## Selecting from crystals of space group P-4m2 by maximum zone-centre phonon frequency without LO shift

The question here is which of the 9 crystals of space group P-4m2 comes to a maximum zone-centre phonon frequency without LO shift of 592.24 cm⁻¹, to within 20.00 cm⁻¹. Calculations are done one candidate at a time, with PET-OMat-S in UPET 0.3.1. Known values of mean atomic mass for all candidates:

```
candidate     mean atomic mass (u)
MnAl2ReSn2                    88.8
TiSiC2                        25.0
V2Cu3Ir3                     108.6
ZnCuS2                        48.3
Al3Sb2As                      66.6
Hf4W2SiGeO16                  59.9
HfMoS4                        67.1
NiPd2IrGe2                   101.5
Ni2PCl                        46.0
```

For crystals of space group P-4m2, earlier results link a higher mean atomic mass to a lower maximum zone-centre phonon frequency without LO shift in most cases, so candidates were chosen with this in mind. A first calculation for MnAl2ReSn2 returns 298.85 cm⁻¹. As the result falls short of the target, the next candidate has a lower mean atomic mass. ZnCuS2 (48.3 u) yields 300.30 cm⁻¹. Too low. Moving to a lower mean atomic mass, the search takes TiSiC2, at 25.0 u, which returns 731.58 cm⁻¹. Too high. Moving to a higher mean atomic mass, the search takes Ni2PCl, at 46.0 u, which returns 479.18 cm⁻¹. The search ended without a match. On the results gathered and the rule that guided the search, the wanted crystal should have a mean atomic mass between 25.0 u and 46.0 u, but none of the untried candidates falls in that range. The closest result was that of Ni2PCl, at 479.18 cm⁻¹.